I now ask what strain along [100] under uniaxial stress brings the Fermi velocity of AgW2 (Fmmm) to 4.98 ×10⁵ m/s, allowing a tolerance of 0.01 ×10⁵ m/s. To find out, I carried out a series of PBE calculations in SIESTA. Calculations are available only at the following settings: -1.5, -0.75, 0, +0.75 and +1.5 %.

A first calculation at +1.5 % yields 5.11 ×10⁵ m/s. I began at one end of the range of settings, and the result there was too high. All remaining candidates lie on the opposite side, so the second run uses 0 %. It gives 4.98 ×10⁵ m/s. This lies within the tolerance of the target, so I end the search here, after two runs.